The aim was a mean nearest-neighbour distance of 2.75 Å for BaClF (P4/nmm), to within 0.01 Å, by adjusting the thickness of a film with (100) faces. The calculations used PBEsol in GPAW. Calculations can only be run at the following settings: 4.4, 6.5, 8.7 and 10.9 Å.

At 8.7 Å, the calculation gives 2.73 Å. Too low, but with only one run the direction is unknown. A run at 10.9 Å gave 2.75 Å. With the result inside the tolerance, the search stops at this point.